Sought: one of 13 films with (001) faces that contain oxygen with an electron affinity of 3.176 eV, within 0.100 eV. Candidates are calculated one at a time with HSE06@PBE in GPAW. Structures were relaxed beforehand with r2SCAN.

The table gives the band gap of every candidate from earlier calculations.

```
candidate      crystal structure    film  band gap (eV)
AgReO4(001)               I4_1/a   5.7 Å            3.7
ZnWO4(001)                  P2/c  12.3 Å            4.6
Ag4WO4(001)               I4/mmm   4.8 Å            2.9
SrWO4(001)                I4_1/a   8.9 Å            6.2
BaO2(001)                 I4/mmm  10.1 Å            4.1
Ag2CO3(001)               P2_1/m   4.9 Å            2.9
ZrHfO4(001)              P-42_1m  19.3 Å            5.4
MgSiO3(001)                 C2/c   9.8 Å            5.0
BaTeO3(001)               P2_1/m   6.8 Å            5.0
ZrGeO4(001)               I4_1/a  10.5 Å            5.8
BeO(001)                P4_2/mnm  13.4 Å            7.1
Ge2SnO6(001)                C2/c   7.9 Å            2.7
Na2Be2O3(001)             P2_1/c  12.3 Å            4.6
```

Within films with (001) faces that contain oxygen, earlier results show band gap and electron affinity mostly moving in opposite directions, a larger band gap with a smaller electron affinity. This guides the search.

For BaO2(001), the first candidate, the electron affinity is 1.621 eV. The value lies below the target, so Ge2SnO6(001) is chosen for its smaller band gap, 2.7 eV. It yields 5.875 eV. Drawing a straight line through the two most recent results points to a band gap of roughly 3.6 eV. Among the candidates left, AgReO4(001) lies closest, at 3.7 eV, and its calculation returned 4.674 eV. The search found no match. By the results and the search rule, the wanted crystal should have a band gap from 3.7 eV to 4.1 eV, and no untried candidate lies in that range. The closest result was 4.674 eV, for AgReO4(001).